## Setting the share of W replaced by Nb for a given lattice parameter c of W3O8 (Cmmm)

The lattice parameter c of W3O8 (Cmmm) is to be brought to 3.854 Å, within 0.004 Å, by choice of the share of W replaced by Nb. Runs at several settings are calculated with PET-OMat-S in UPET 0.3.1. Runs may be carried out at 0, 33.3, 66.7 and 100 %, and at no other settings.

At 100 %, a value of 3.931 Å is found in the first run. Too high a value was returned by the first run, made at an extreme setting. This left settings on a single side, of which 33.3 % was taken next. It gave 3.870 Å. Since the last step was in the right direction but too small, 0 % is calculated next, yielding 3.857 Å. The target of 3.854 Å is reached within the tolerance. No further settings were tried.

All runs described above are listed in the table below, in the order in which they were carried out.

```
share replaced (%),c (Å)
100,3.931
33.3,3.870
0,3.857
```